## Finding a crystal with a given density among crystals that contain tungsten

Our task is to find a crystal. It should have a density of 17.26 g/cm³, within 0.50 g/cm³. The candidates are 13 crystals that contain tungsten, and we calculate them one by one with PET-OMAD-S in UPET.

Each candidate has a known mean atomic mass. The following table lists them.

```
candidate     structure  mean atomic mass (u)
ZrTaWC3            P3m1                 82.01
Mg6WSeO12           R-3                 30.03
BaSr2TiWO8          R3m                 51.71
TaW           CsCl type                182.39
NbWSi4             Cmme                 64.85
Ta5WN6             Pmm2                 97.72
CuW              P4/mmm                123.69
ZrTaW2Si8          C222                 72.04
Hf3WCN3            P4mm                 96.67
WSnSe5             I4mm                 99.63
V2W         cubic Laves                 95.24
NbW6               C2/m                170.85
AlWCN              P3m1                 59.21
```

The mean atomic mass is a good guide here. For crystals that contain tungsten, earlier results show that a higher mean atomic mass mostly means a higher density. We choose candidates with this in mind. We start with WSnSe5. The calculation gives 3.67 g/cm³. The result is below what we want. We turn to TaW, which has a higher mean atomic mass of 182.39 u. Its calculation gives 18.33 g/cm³. A linear estimate from the last two results places the target near a mean atomic mass of 176.35 u. The closest remaining candidate is NbW6, at 170.85 u, giving 17.81 g/cm³. The value lies above the target. The next candidate should have a lower mean atomic mass. CuW has 123.69 u, and it gives 15.09 g/cm³. This search ends without finding the wanted crystal. The results so far narrow the mean atomic mass down to a range. The search rule narrows it in the same way. That range runs from 123.69 u to 170.85 u. No untried candidate has a mean atomic mass inside it. The closest we came was NbW6, at 17.81 g/cm³.